We search for the share of B replaced by Ga that brings the transverse speed of sound of BP (zinc blende) to 3.92 km/s within 0.20 km/s, using PBEsol in VASP 6.6.1. Runs are available at 0, 25, 50, 75 and 100 % and at no other setting.

The search begins at 0 %, which gives 7.38 km/s. With the first run at an end setting already too high, the search continues in the one direction left open. It tries 25 % and obtains 5.69 km/s. Drawing a straight line through the last two results places the target near 51 %. We take 50 %, the nearest setting we can use, and obtain 4.69 km/s. The linear estimate from the last two runs points to about 69 %, so we run at 75 %, the closest available setting. It yields 4.00 km/s. The result lies within the tolerance, which ends the search after four runs.

All runs described so far appear below, listed in the order of execution.

| share replaced (%) | transverse speed of sound (km/s) |
|---|---|
| 0 | 7.38 |
| 25 | 5.69 |
| 50 | 4.69 |
| 75 | 4.00 |